Among 10 crystals that contain yttrium, one with a bulk modulus of 67 GPa ± 3 GPa is to be found. MACE-MPA-0 calculations in MACE 0.3.16 are made for one candidate at a time.

For reference, mean nearest-neighbour distance is listed below for all candidates, taken from calculations made earlier.

| candidate | structure | mean nearest-neighbour distance (Å) |
|---|---|---|
| Y3Al3Ni2Pd | P-6 | 2.72 |
| Y2Sc4As3Te3 | P-1 | 2.80 |
| YAg | CsCl type | 3.16 |
| Y3AlO | Pm-3m | 2.58 |
| Y3ScNi4Sb4 | P-43m | 2.71 |
| YAlFe3Si | P6_3/mmc | 2.53 |
| Y3GaO | Pm-3m | 2.55 |
| La3Y3Ta2O14 | C2 | 2.13 |
| LuY3O6 | R3 | 2.23 |
| YGaIn2O6 | P-6m2 | 2.11 |

Among crystals that contain yttrium, a larger mean nearest-neighbour distance has mostly been found together with a lower bulk modulus in earlier results. The choice of the next candidate was guided by this.

1. Y3ScNi4Sb4 is calculated first, and its bulk modulus comes out as 99 GPa.
2. Too high a value is found, so the search moves to a larger mean nearest-neighbour distance. For YAg, with 3.16 Å, 62 GPa is obtained.
3. Too low a value is found, so the search moves to a smaller mean nearest-neighbour distance. For Y2Sc4As3Te3, with 2.80 Å, 68 GPa is obtained.

Since the result lies within the tolerance of the target, the search among the crystals is ended here, after three runs.